We wish to know the thickness of a film with (110) faces at which the ionisation energy of ZnBeO2 (I-42d) comes to 6.251 eV, give or take 0.004 eV. Calculations with PBE, carried out in Quantum ESPRESSO 7.5, will settle the question. The settings at which a run can be made are 4.6, 6.1, 7.6 and 9.1 Å, and none besides.

The opening run is made at 6.1 Å, and it returns 6.240 eV.

This is too low, and a single run cannot tell us which way to go, so a second run is made at 7.6 Å. It gives 6.250 eV.

That result is close enough to the target of 6.251 eV, and the search ends after two runs.